PBEsol calculations in the unnamed code are run one candidate at a time to find which of 13 crystals that contain gallium has a c-axis lattice thermal conductivity at 300 K of 37.98 W/(m K), within 1.00 W/(m K). Each candidate's mean atomic mass is known beforehand and shown in the table below.

| candidate | structure | mean atomic mass (u) |
|---|---|---|
| Ga2InSbAs2 | P3m1 | 87.6 |
| Al2GaIn2As5 | R3m | 72.8 |
| GaIn6Sb7 | R3m | 115.1 |
| GaIn3N4 | P6_3mc | 58.8 |
| GaIn2SbAs2 | P3m1 | 95.2 |
| Al3Ga2Sb5 | I-4m2 | 82.9 |
| AlGaIn2P4 | P-4m2 | 56.3 |
| AlGa3P4 | R3m | 45.0 |
| Ga2Se3 | I4_1md | 75.3 |
| Ga5In3Sb8 | I-4m2 | 104.2 |
| Al2Ga4Sb3P3 | P3m1 | 65.9 |
| Ga2SbP | P-4m2 | 73.0 |
| GaCuHg2S4 | I-4 | 82.8 |

Guiding the choice here is a trend from earlier results for crystals that contain gallium, in which a higher mean atomic mass mostly comes with a lower c-axis lattice thermal conductivity at 300 K.

The search begins with Ga2InSbAs2, which gives 5.52 W/(m K). Since the result is too low, AlGaIn2P4 is chosen for its lower mean atomic mass (56.3 u). It gives 27.86 W/(m K). AlGa3P4 follows, as its mean atomic mass of 45.0 u is lower and the last result was too low. The result is 38.48 W/(m K). That value lies within the tolerance, and the search among crystals ends here after three runs.